My target is a density of 7.96 g/cm³ for BaSn2PbO6 (I-42m), with a tolerance of 0.03 g/cm³. I vary the biaxial strain in the (001) plane and calculate each setting with SevenNet-0 in SevenNet. For this question I am limited to the settings -3, -1.5, 0, +1.5 and +3 %, and I cannot place runs between them.

I started at 0 %, which gives 7.84 g/cm³.

The value so far was too low. Since stretching a crystal usually lowers its density, I moved to -3 %, on the side this points to, and obtained 8.10 g/cm³.

The linear estimate from the last two runs is about -1.4 %. At -1.5 %, the nearest setting I can use, the result is 7.97 g/cm³.

With that, the target of 7.96 g/cm³ is met within the tolerance, after three runs in total.